**Density of SrRuO3 (Imma) as a function of biaxial strain in the (010) plane**

The target is a density of 6.368 g/cm³ for SrRuO3 (Imma), with a tolerance of 0.020 g/cm³. The setting varied is biaxial strain in the (010) plane, and each point is calculated with r2SCAN in VASP 6.6.1. Calculations are available only at -2, -1, 0, +1 and +2 %.

We start at 0 % and obtain 6.447 g/cm³. The current value is too high. It is known that stretching a crystal usually lowers its density. Accordingly, +2 % comes next and yields 6.269 g/cm³. By a linear estimate, the target lies at about +0.9 %. The next run uses +1 %, the nearest available, and gives 6.360 g/cm³. That matches the target of 6.368 g/cm³ within the tolerance, and the search stops here.